The question is this. At which pressure does the Fermi velocity of Au (fcc) reach 13.667 ×10⁵ m/s, within 0.010 ×10⁵ m/s? We answer it with calculations using PBE in FLEUR MaX-R8.1. Before these calculations, each structure had been relaxed with PBEsol. The choice is restricted. Runs are possible at 0, 2, 4 and 8 GPa, and not at values in between.

The search begins at 0 GPa, and this run gives 13.458 ×10⁵ m/s. The opening run, at one extreme of the settings, fell short of the target. Because of this, only settings on one side are left. We try 2 GPa next and obtain 13.514 ×10⁵ m/s. Drawing a straight line through the last two results, we expect the target near 7.5 GPa. We run at 8 GPa, the closest setting available, and obtain 13.670 ×10⁵ m/s. This is within the tolerance of the target, so the search ends after three runs.